## Finding the volume per atom that gives V (Pm-3m) the wanted pressure

We want the volume per atom at which V (Pm-3m) has a pressure of 0.9 GPa, to within 1.0 GPa. To find it we run revPBE in VASP at several settings. Runs are possible only at 13.155, 13.753, 14.351, 14.949, 15.547 and 16.145 Å³.

We start at 14.351 Å³ and get 6.6 GPa. Our last value was too high, and since a smaller volume means a higher pressure, we know where to look next. The run at 16.145 Å³ gives -7.8 GPa. From the last two runs, a straight line predicts the target at roughly 15.06 Å³. The nearest setting on offer is 14.949 Å³. It yields 0.9 GPa. That meets the target of 0.9 GPa within the tolerance, so no further runs are needed.